### Identifying a crystal with the required density from among crystals of three elements

Which of 11 crystals of three elements has a density of 6.54 g/cm³, within 0.20 g/cm³? Candidates are calculated one by one, using MACE-MPA-0 in MACE 0.3.16. Each candidate's mean atomic mass is known in advance, as shown here.

| candidate | structure | mean atomic mass (u) |
|---|---|---|
| Nb3Co2Cu | P4/mmm | 77 |
| ZrHf4N5 | I4/m | 88 |
| Zn3SeS2 | P3m1 | 57 |
| ZnAlAu | half-Heusler | 96 |
| LuYO3 | P3m1 | 62 |
| AgBO2 | I-42d | 38 |
| AlIn3P4 | R3m | 62 |
| Mn2AlB | Pmn2_1 | 37 |
| AlBiO3 | C2/m | 57 |
| La3YO6 | P3m1 | 60 |
| Ni4PtSi3 | R3 | 64 |

For crystals of three elements, previous results indicate that the density is mostly higher where the mean atomic mass is higher. The choice of the next candidate follows this trend.

First candidate: AlBiO3, giving a density of 7.18 g/cm³.

Since the value is too high, the search moves to a lower mean atomic mass and takes AgBO2 (38 u), which yields 6.56 g/cm³.

This crystal meets the requirement, and no further candidates need checking.